We searched 9 crystals of space group I4/mmm for one with an elastic constant C11 of 203 GPa, to within 10 GPa. Candidates were calculated one after the other with SevenNet-0 in SevenNet 0.13.0. From earlier calculations, the volume per atom of each candidate is known. We list these values here.

| candidate | volume per atom (Å³) |
|---|---|
| Sr2Ti2P2OF2 | 16.49 |
| K2MgH4 | 15.96 |
| CoCu8 | 11.73 |
| CoNi8 | 10.83 |
| Ba2NbO4 | 16.77 |
| Hf2TiC2O | 11.59 |
| Ba3Sn2O7 | 16.10 |
| Nb2Se5 | 40.89 |
| Au | 18.38 |

The choice is guided by earlier results for crystals of space group I4/mmm: those with a larger volume per atom mostly have a lower elastic constant C11.

For the first candidate, K2MgH4, the calculation yields an elastic constant C11 of 62 GPa. This is too low, so the next candidate should have a smaller volume per atom. We chose Hf2TiC2O, with a volume per atom of 11.59 Å³, which gives 378 GPa. Since the result is too high, we moved to a larger volume per atom and calculated CoCu8 (11.73 Å³), obtaining 199 GPa. The search is complete: this is the crystal being looked for.